The question is at which share of C replaced by Ge the lattice parameter a of C (diamond) equals 4.8413 Å, to within 0.1000 Å. It is answered by r2SCAN calculations carried out in VASP. Runs are available only at the following settings: 0, 62.5, 87.5 and 100 %.

The initial calculation at 0 % yields 3.5632 Å. The first run used a setting at one end of the available range and gave a value below the target. Only settings on one side remain. The next run uses 62.5 % and gives 4.8669 Å. The tolerance is met. No further runs are made.